Target: minimum optical phonon frequency of CeO2 (fluorite) equal to 237.81 cm⁻¹ within 2.00 cm⁻¹, varying biaxial strain in the (001) plane. Method SevenNet-0, code SevenNet. The setting can only take the values -2, -1, 0, +1 and +2 %.

First run, at 0 %: 226.06 cm⁻¹. The value is below target. To find the direction, a second run at -2 % gives 250.30 cm⁻¹. A straight-line estimate through the last two runs gives about -1.0 %. Running the nearest setting, -1 %, yields 238.28 cm⁻¹. That is close enough to 237.81 cm⁻¹ to be within the tolerance, so no further runs are needed.